### Screening crystals of three elements by minimum optical phonon frequency

Among 9 crystals of three elements, we look for a minimum optical phonon frequency of 28.7 cm⁻¹, with a tolerance of 3.0 cm⁻¹. The minimum optical phonon frequency is calculated with PET-MAD-S 1.6 in UPET 0.3.1, one crystal after another. Earlier calculations give the bulk modulus for every candidate, as listed here.

```
candidate  structure  bulk modulus (GPa)
Cd7Se5S2        Immm                  69
LaIn2Sn       P4/mmm                  42
VWC            I-4m2                 252
NbSi2C3         P3m1                 204
GaIn4P5         Imm2                  66
Nb4CN3          Pmm2                 268
ZrHfN2          P4mm                 218
TiNbRu2      Heusler                 169
AlIn4Sb5         R3m                  45
```

Among crystals of three elements, a higher bulk modulus has in earlier results mostly gone with a higher minimum optical phonon frequency, and we use this to pick the next candidate.

The search begins with Cd7Se5S2. Its calculated minimum optical phonon frequency is 36.5 cm⁻¹.

Too high, so we pick a lower bulk modulus. For AlIn4Sb5, with 45 GPa, we get 27.4 cm⁻¹.

The search ends here, since this crystal is the one sought.